Using PBEsol in the unnamed plane-wave code, we go through 17 point defects in crystals that contain carbon one by one, looking for a substitution energy of 3.510 eV within 0.400 eV.

Below is the change in volume per atom of each candidate, as found in earlier calculations.

| candidate | crystal structure | defect | change in volume (%) |
|---|---|---|---|
| Ti3SiC2 | P6_3/mmc | O-doped, cell of 48 atoms | -0.44 |
| CaC2 | C2/m | Si-doped, cell of 72 atoms | 0.65 |
| Nb2WCN2 | Amm2 | Bi-doped, cell of 30 atoms | 2.65 |
| MnCN2 | R-3m | Ge-doped, cell of 32 atoms | 3.51 |
| TaW2C | R-3m | Bi-doped, cell of 28 atoms | 0.78 |
| Ta2VC3 | Immm | Ti-doped, cell of 30 atoms | -0.70 |
| Ta2W2CN3 | P3m1 | P-doped, cell of 32 atoms | 2.76 |
| Si3SnC4 | P3m1 | As-doped, −1.5% biaxial strain in the (0001) plane, cell of 32 atoms | 1.95 |
| Si3Ge4C3 | R3m | Al-doped, cell of 30 atoms | 0.10 |
| Cr23C6 | Fm-3m | V-doped, cell of 29 atoms | 0.43 |
| WMoSi4C6 | P3m1 | B-doped, cell of 48 atoms | -1.33 |
| Zr3NbC2N2 | R-3m | Mo-doped, cell of 32 atoms | -0.57 |
| Hf4TiC5 | R-3m | Nb-doped, cell of 30 atoms | -0.77 |
| WMo3C4 | Imm2 | Ta-doped, cell of 32 atoms | 0.56 |
| Ti3VAl2C2 | P3m1 | Mn-doped, cell of 32 atoms | -1.64 |
| TiTaCN | R3m | Bi-doped, cell of 52 atoms | 2.54 |
| Ti2AlC | P6_3/mmc | N-doped, cell of 32 atoms | -0.68 |

Past results for point defects in crystals that contain carbon point the way: a larger change in volume per atom has mostly come with a higher substitution energy, and the choice follows from that. Our first calculation is for Mo-doped Zr3NbC2N2 and gives 1.308 eV. That is too low, so a crystal with a larger change in volume per atom is next: Ta-doped WMo3C4, whose change in volume per atom is 0.56 %. It gives -0.122 eV. With Ta-doped WMo3C4, the result went the wrong way despite the rule of thumb. The change in volume per atom is not the whole story, but we continue. Being below the target, this points to a larger change in volume per atom, so we try Bi-doped TiTaCN at 2.54 %. It yields 8.607 eV. A linear estimate based on the last two results gives a change in volume per atom of roughly 1.38 %. Among those left, As-doped Si3SnC4 is closest at 1.95 %. Its result is 3.328 eV. This is the crystal we were looking for, so the search stops here.